**Finding the share of Co replaced by Rh that gives Al2CoRu (P4/mmm) the wanted lattice parameter b**

Here the target is a lattice parameter b of 4.22 Å for Al2CoRu (P4/mmm), within 0.01 Å, and the quantity we vary is the share of Co replaced by Rh. Calculations are done with PET-OMat-S in UPET. Keep in mind that calculations are available only at 0, 33.3, 66.7 and 100 %, so the answer has to be one of these settings.

At 0 %, the first calculation yields 4.16 Å. A value that is too low at an extreme setting leaves only one direction open. Accordingly, 33.3 % was examined next, and it gave 4.19 Å. Drawing a straight line through the last two results, we expect the target at about 67 %. The nearest setting we can use is 66.7 %, and it gives 4.22 Å. That is close enough to the target of 4.22 Å, and the search ends after three runs.